The mean nearest-neighbour distance of 9 crystals of space group P6_3/mmc is calculated one candidate after another with PBE+D3 in GPAW 26.7.0, until one is within 0.030 Å of 2.366 Å. For all candidates the mean atomic mass is known in advance. The values are:

| candidate | mean atomic mass (u) |
|---|---|
| CsCdBr3 | 97 |
| SnS2 | 61 |
| InS | 73 |
| SiS2 | 31 |
| CsCaBr3 | 83 |
| GaS | 51 |
| CsMgBr3 | 79 |
| InSe | 97 |
| InTe | 121 |

The choice was guided by earlier results for crystals of space group P6_3/mmc, in which a higher mean atomic mass mostly comes with a larger mean nearest-neighbour distance. For the first candidate, InS, the result is 2.533 Å. Too high a value calls for a lower mean atomic mass. The next candidate, SnS2 with 61 u, gives 2.629 Å. This result for SnS2 does not follow the rule of thumb, as it is further from the target. Other factors besides mean atomic mass must matter. Because the result is too high, SiS2 is calculated next, as its mean atomic mass of 31 u is lower. It gives 2.367 Å. With this result the search is complete: this crystal is the one required.